Search over strain along [100] under uniaxial stress for a target density of Sc7AlN8 (C2/m)

This search looks for the strain along [100] under uniaxial stress that gives Sc7AlN8 (C2/m) a density of 4.28 g/cm³ ± 0.01 g/cm³. The runs are made with PBEsol in VASP. Runs are possible only at -2.4, -1.2, 0, +1.2 and +2.4 %.

The first run, at 0 %, gives 4.33 g/cm³. So far the value is too high. It is known that stretching a crystal usually lowers its density. This points to +1.2 % as the next setting. The result is 4.31 g/cm³. By a straight line through the last two results, the target lies at about +3.0 %. The nearest setting available is +2.4 %. There the result is 4.28 g/cm³. This meets the target of 4.28 g/cm³. The search took three runs.